At which pressure does the mean nearest-neighbour distance of Ag (hcp) equal 2.8176 Å, within 0.0020 Å? PBEsol calculations in VASP are used to answer this. Runs are available at 0, 1.5, 3 and 4.5 GPa and at no intermediate or further settings.

The first calculation is done at 3 GPa and gives 2.8276 Å. It is known that pressure usually brings the atoms closer together. With the current value too high, this points to 4.5 GPa as the next setting. The run gave 2.8178 Å. The result is within the tolerance, which ends the search. In total, two runs were needed.